Which of 11 crystals of space group R32 has a formation energy of -2.35 eV/atom, within 0.10 eV/atom? The formation energy is calculated with PBEsol in VASP, one candidate at a time.

Earlier calculations already provide the volume per atom for each candidate. These values are:

| candidate | volume per atom (Å³) |
|---|---|
| LaLuAl2O6 | 10.3 |
| Ga3InO6 | 10.5 |
| SnPbBi2O6 | 16.6 |
| ZnSnO3 | 11.4 |
| Nb3Al2W3 | 16.0 |
| V2Al3As3 | 15.3 |
| Na2TaNO6 | 14.4 |
| Nb3W5 | 16.6 |
| SrAl2B2O7 | 14.0 |
| ScIn3O6 | 12.5 |
| VAlO3 | 9.2 |

For crystals of space group R32, earlier results indicate that the formation energy is mostly higher where the volume per atom is larger. The choice of candidates follows this trend.

We start with SrAl2B2O7: -2.91 eV/atom. That is too low, so a crystal with a larger volume per atom comes next: Nb3Al2W3, with a volume per atom of 16.0 Å³. It gives -0.12 eV/atom. Joining the last two results by a straight line gives a volume per atom of roughly 14.4 Å³. Among those left, Na2TaNO6 is nearest at 14.4 Å³. It yields -1.38 eV/atom. Based on the results so far and the search rule, the wanted crystal should have a volume per atom between 14.0 Å³ and 14.4 Å³. None of the untried candidates lies in this range. The closest result was that of SrAl2B2O7, at -2.91 eV/atom.